### Finding the biaxial strain in the (0001) plane that gives SrMg2N2 (P-3m1) a target Poisson's ratio

For SrMg2N2 (P-3m1) we ask which biaxial strain in the (0001) plane gives a Poisson's ratio of 0.1863 within 0.0010. The answer comes from a series of PBEsol calculations carried out in Quantum ESPRESSO 7.5. The available settings are -0.8, 0, +0.8 and +1.6 %, and no others can be used for a run.

The starting run at +0.8 % comes out at 0.1941. The value is above the target, but one run does not show the direction. So we try -0.8 %, which gives 0.2090. From the last two runs, a straight line suggests +1.64 %. We take the nearest available setting, +1.6 %, and obtain 0.1868. Since this lies within the tolerance, we stop here.